Candidates among films with (001) faces with a prescribed ionisation energy

To find a crystal with an ionisation energy of 4.967 eV (tolerance 0.080 eV) among 8 films with (001) faces, we calculated candidates individually with r2SCAN in VASP 6.6.1. For each candidate, the table below lists the band gap from earlier calculations.

```
candidate    crystal structure             film  band gap (eV)
MgC2(001)               I4/mmm            8.4 Å            3.0
CaZnF4(001)             I4_1/a            8.2 Å            5.8
RuS2(001)                 Pnnm           19.8 Å            0.3
BaO(001)             rock salt            5.5 Å            2.2
Ga2O3(001)                C2/m            5.6 Å            2.0
GaAs(001)                 Pa-3            3.5 Å            1.9
RuSe2(001)                Pa-3            9.0 Å            0.8
Si3Ge2(001)               C2/m  5.4 Å, H-capped            2.4
```

Earlier results for films with (001) faces show that those with a larger band gap mostly have a higher ionisation energy, and this trend guided the choice of candidates.

1. The first candidate, MgC2(001), gives an ionisation energy of 7.064 eV.
2. With the value above the target, we turned to RuS2(001), whose band gap is smaller at 0.3 eV, giving 4.999 eV.

Accordingly, this is the crystal being sought, found after two runs.